## Tuning MoTe2 (single layer) to a set minimum direct gap through the biaxial strain in its plane

Search for MoTe2 (single layer): at what biaxial strain in its plane is the minimum direct gap equal to 1.208 eV, within 0.010 eV? Each run is a PBE calculation in FLEUR. The crystal structures come from an earlier relaxation with PBEsol. Runs are available only at 0, +1.2, +2.4 and +3.6 %.

First run: +3.6 %, giving 0.921 eV. The first run sat at an extreme setting and came out too low. That leaves settings on one side only. +1.2 % is next. It gives 1.104 eV. The last two runs, joined by a straight line, point to about -0.2 %. The closest available setting is 0 %, which gives 1.208 eV. This meets the target of 1.208 eV. No further runs.